A target minimum direct gap among crystals with the wurtzite structure

Let's search 11 crystals with the wurtzite structure for one whose minimum direct gap comes to 4.0 eV, within 0.2 eV, calculating one candidate at a time with PBE0@PBE in GPAW. For the structures, we used ones already relaxed with r2SCAN, a separate method from the one used here.

The table gives the mean atomic mass for all the candidates, known beforehand.

| candidate | mean atomic mass (u) |
|---|---|
| SiGe | 50.36 |
| AlN | 20.49 |
| BP | 20.89 |
| ZnO | 40.69 |
| InP | 72.90 |
| GaP | 50.35 |
| ZnS | 48.72 |
| MgO | 20.15 |
| MgSe | 51.64 |
| MgTe | 75.95 |
| MgS | 28.18 |

We can lean on earlier results here. For crystals with the wurtzite structure, a higher mean atomic mass mostly comes with a smaller minimum direct gap.

The search opens with MgO, with a minimum direct gap of 5.9 eV. The result exceeds the target, and the search turns to a higher mean atomic mass. The choice is ZnS, at 48.72 u, which yields 4.1 eV. So the search is over, since this crystal is the one being looked for.